Calculations with GLLB-SC in GPAW 26.7.0 are used to find the strain along [100] under uniaxial stress at which BiI (C2/m) has a band gap of 1.193 eV, to within 0.008 eV. Structures relaxed previously with PBE+D3(BJ) were used for these calculations. No settings other than 0, +1, +2 and +3 % were considered in the runs.

Starting at 0 %, a value of 1.025 eV is obtained. A value that is too low was obtained in the first run, which used the extreme setting. Only one side is therefore left, and +2 % is run next, giving 1.144 eV. A straight line through the last two runs reaches the target at about +2.8 %. The nearest available setting, +3 %, gives 1.191 eV. This result lies within the tolerance, so no further runs are made.